For Ga2TeS (single layer), we searched for the share of Te replaced by Se yielding a maximum zone-centre vibration frequency of 328.1 cm⁻¹ within 1.0 cm⁻¹, with each run calculated at the r2SCAN level in VASP. Runs can be carried out only at 0, 33.3, 66.7 and 100 %, with no intermediate settings.

Starting at 66.7 %, we obtain 331.4 cm⁻¹. This exceeds the target, so a second run at 0 % was needed to see which way to proceed, and it gives 313.1 cm⁻¹. With the target bracketed by the runs at 0 % and 66.7 %, the intermediate setting 33.3 % was tried next and yields 324.4 cm⁻¹. No available setting reproduces 328.1 cm⁻¹ within the tolerance. The results for the neighbouring settings 33.3 % and 66.7 % enclose the target, and the one for 66.7 %, 331.4 cm⁻¹, comes closest. Interpolating linearly between them places the target at about 51 %.

A full record of these runs, arranged in the order in which they were performed, is given in the table that follows.

```
share replaced (%),max. vibration at Γ (cm⁻¹)
66.7,331.4
0,313.1
33.3,324.4
```